### Au3PdSn2 (C2/m): finding the biaxial strain in the (001) plane that gives a chosen mean nearest-neighbour distance

At which biaxial strain in the (001) plane does the mean nearest-neighbour distance of Au3PdSn2 (C2/m) come to 2.723 Å, within 0.001 Å? I answered this with PET-MAD-S 1.6 calculations in UPET. Runs can be done at -0.75, 0, +0.75 and +1.5 % and at no other setting.

At 0 %, the first run gave 2.729 Å. The current value is too high. Stretching a crystal usually moves its atoms apart, so I chose -0.75 % as the next setting. It gave 2.723 Å. Since this lies within the tolerance, no further runs were needed. The search took two runs in total.